The goal was to find, among 9 films that contain sodium, a crystal with a work function of 3.9 eV, give or take 0.1 eV. Candidates were calculated one by one with r2SCAN in VASP 6.6.1. The table below shows the mean nearest-neighbour distance for every candidate, taken from earlier calculations.

```
candidate       crystal structure                     film  mean nearest-neighbour distance (Å)
NaCu4S4(11-20)              P-3m1                    3.8 Å                                 2.19
NaLi(110)                       –  10 Å, Na at the surface                                 2.97
NaGa4(100)                 I4/mmm                    6.3 Å                                 2.69
NaAlSi(100)                P4/nmm                    6.2 Å                                 2.70
NaBi(110)                  P4/mmm                   14.4 Å                                 3.27
NaAlGe(100)                P4/nmm                    6.2 Å                                 2.73
NaCrSe2(11-20)               R-3m                    3.7 Å                                 2.54
Th3Na(111)             Cu3Au type                   14.3 Å                                 3.44
Na6ZnGe2(010)                C2/m                    5.2 Å                                 2.69
```

Earlier results for films that contain sodium showed that those with a larger mean nearest-neighbour distance mostly had a smaller work function, and this guided the choice.

1. First came NaBi(110), and its work function turned out to be 3.1 eV.
2. Too low, and the search moved to a smaller mean nearest-neighbour distance, choosing NaAlSi(100) (2.70 Å), which gave 3.9 eV.

With that result, the search had found its crystal after two runs.